Let's find which biaxial strain in the (110) plane brings the mean nearest-neighbour distance of ZrC (rock salt) to 2.3429 Å, within 0.0009 Å. The calculations use PBEsol in VASP. Runs exist for 0, +0.8, +1.6 and +2.4 %. Those are the only settings we can pick from.

Our first setting is 0 %, and it gives 2.3359 Å. The value so far is too low. We know that stretching a crystal usually moves its atoms apart, so the next setting should lie on the side that corrects this. That points to +1.6 %, which gives 2.3450 Å. We've bracketed the target between 0 % and +1.6 %. So we go to +0.8 %, between the two, and get 2.3403 Å. Between +0.8 % and +1.6 % there is no other setting to try, and the target of 2.3429 Å lies between their results. Neither is within the tolerance. The best we have is +1.6 %, with 2.3450 Å. A straight-line interpolation suggests the target would sit near +1.24 %.